Which of the crystals that contain selenium has the wanted Debye temperature

The aim is to find, among 10 crystals that contain selenium, one with a Debye temperature of 256.27 K, within 7.00 K. Candidates are calculated one by one with PET-OMat-S in UPET.

Each candidate's mean atomic mass, known beforehand, is given below.

```
candidate,structure,mean atomic mass (u)
HgSn2Se3,P-3m1,112.5
Al2Se3,Immm,58.2
Mg4Hg4Se3S5,R3m,81.0
MgCd3SeS3,P3m1,67.1
NaCuSe,P4/nmm,55.2
V2Se5,Pbam,71.0
Hg6Te3Se2S,P3m1,148.0
Hg3SeS2,P31m,124.1
La4Se3S,Pm-3m,103.1
Ca3SeS2,P-3m1,43.9
```

Among crystals that contain selenium, a higher mean atomic mass has mostly gone with a lower Debye temperature in earlier results. The choice follows this trend. The first candidate is MgCd3SeS3, with a Debye temperature of 224.97 K. Since the value is too low, NaCuSe is tried next for its lower mean atomic mass of 55.2 u. It gives 253.54 K. That matches 256.27 K within the tolerance. The search stops after two runs.